Selecting a crystal with a target shear modulus from crystals that contain lead

This section seeks, among 10 crystals that contain lead, a crystal whose shear modulus equals 7.29 GPa to within 1.00 GPa, with each candidate calculated in turn using PET-OMAD-S as implemented in UPET 0.3.1. Previous calculations supply the mean nearest-neighbour distance of all candidates considered here, which are listed in the following table.

| candidate | structure | mean nearest-neighbour distance (Å) |
|---|---|---|
| Zn2PbN2 | P-3m1 | 2.20 |
| SnPbTe2 | P4/mmm | 3.18 |
| SnPbC2 | P-4m2 | 2.21 |
| Ca4Ag2PbBi | R-3m | 3.19 |
| Sr3PbSe4 | Pm-3m | 3.09 |
| Ge2SnPb | P3m1 | 2.68 |
| AgPb3 | Cu3Au type | 3.36 |
| Cd5PbSe6 | P-3m1 | 2.83 |
| PbF2 | fluorite | 2.55 |
| YPbS2 | P4/mmm | 2.84 |

For crystals that contain lead, earlier results indicate that a larger mean nearest-neighbour distance mostly comes with a lower shear modulus. This relation is used to direct the search.

For the first candidate, Ca4Ag2PbBi, the result is 21.17 GPa. With the value too high, the next choice is AgPb3, which has a larger mean nearest-neighbour distance of 3.36 Å and gives 7.81 GPa. This crystal thus meets the target of 7.29 GPa, which concludes the search.